Which of 10 crystals of two elements has a density of 2.7 g/cm³, within 0.2 g/cm³? To find out, we calculate the density with PBE in VASP, one candidate at a time.

For each candidate we already know the mean atomic mass, as the following table shows.

| candidate | structure | mean atomic mass (u) |
|---|---|---|
| BiC | WC type | 110.50 |
| TaSi6 | P1 | 49.92 |
| TeSe3 | I4/mmm | 91.13 |
| Mo2Cl3 | P-3m1 | 59.65 |
| TiO2 | P4_2nm | 26.62 |
| TaSb | P4/mmm | 151.35 |
| BeSe2 | P6_3/mmc | 55.65 |
| Sc2Mo | antifluorite | 61.95 |
| Al3N | Cmmm | 23.74 |
| CsLa5 | P6/mmm | 137.91 |

For crystals of two elements, earlier results show that the mean atomic mass and the density mostly rise together, so that a higher mean atomic mass goes with a higher density. We used this trend to pick the next candidate.

We start with TaSb. Its density is 10.3 g/cm³. Since we are above the target, we look for a lower mean atomic mass. For Al3N it is 23.74 u, and the result is 2.7 g/cm³. This crystal fulfils the target of 2.7 g/cm³. It is the one we were looking for, found after two runs.